The question here is at which biaxial strain in the (001) plane the density of states near the Fermi level of Pd (fcc) reaches 2.21 states/eV per atom, within 0.01 states/eV per atom. We answer it with PBE calculations in VASP. Only the following settings are available for runs: -3, -2, -1 and 0 %.

At 0 %, the first calculation comes out at 2.23 states/eV per atom. With the first run at the end of the range already too high, every remaining candidate lies on one side. The workflow picks -1 % and obtains 2.21 states/eV per atom. This is within the tolerance of the target, so the search stops here.